Which of 15 point defects in crystals that contain selenium has a change in volume per atom of 6.2 %, within 0.1 %? We calculate the change in volume per atom one candidate at a time with PBE+D3(BJ) in GPAW.

Earlier calculations give the distance to the site's neighbours for each candidate, as the table lists.

```
candidate    crystal structure                                                                defect  mean distance to neighbours (Å)
Sn2Se3S                   P3m1                                             P-doped, cell of 24 atoms                             2.64
Hf3TeSe3S2                P3m1                                            Sb-doped, cell of 36 atoms                             2.88
Sn2TeSeS2                 P3m1                        25% Ga, +1% biaxial strain in the (0001) plane                             2.92
GaSe                     P-6m2                                            Cd-doped, cell of 32 atoms                             2.59
Al4TeSeS2                 P3m1                                            Hg-doped, cell of 32 atoms                             2.65
TiMoSe2S2                 P3m1                                            Bi-doped, cell of 36 atoms                             2.88
Mo2TeSe2S                 P3m1  Cl-doped, +1.6% biaxial strain in the (0001) plane, cell of 24 atoms                             2.48
Nb2Mo2Se3S5               P3m1                                                              16.7% Sb                             3.00
Ga3InTeSe3                P3m1                                                              16.7% Bi                             2.82
W4SeS7                      Pm                                                              12.5% Ga                             2.45
WSeS                     P-6m2                                            Nb-doped, cell of 24 atoms                             2.45
TaWSe4                   P-6m2                                                                25% Bi                             3.08
GeSn4Se5S5                P3m1                                                              8.33% Bi                             2.83
Ga3InTe2Se2               P3m1                                            Ge-doped, cell of 32 atoms                             2.59
VMoSe2S2                 P-6m2   W-doped, +2.4% biaxial strain in the (0001) plane, cell of 24 atoms                             2.43
```

The choice follows a trend from earlier results for point defects in crystals that contain selenium: where the distance to the site's neighbours is larger, the change in volume per atom is mostly larger.

The search begins with Cl-doped Mo2TeSe2S. Its change in volume per atom is −0.2 %. The last value lies below the target, so the next candidate needs a larger distance to the site's neighbours. We choose TaWSe4 with 25% Bi (3.08 Å), which gives 6.2 %. With this result the crystal matches 6.2 %, and the search stops after two runs.